I looked for the strain along [11-20] under uniaxial stress at which LaYO3 (P3m1) has a volume per atom of 14.658 Å³, allowing 0.007 Å³ either way, and used PBEsol in VASP for every run. The settings are limited to 0, +1, +2 and +3 %, so any run has to use one of them.

The search began at 0 %, with a result of 14.625 Å³.
The value so far is too low. Since stretching a crystal usually gives it more volume, I moved to +2 %, which gave 14.679 Å³.
A straight line through the last two runs reaches the target at about +1.2 %. The nearest setting available is +1 %, and it gave 14.645 Å³.
This search ended without a match. +1 % and +2 % are next to each other among the available settings, and their results enclose 14.658 Å³, yet both fall outside the tolerance. I record +1 % as the closest, with 14.645 Å³. Interpolating linearly between them puts the target at about +1.4 %.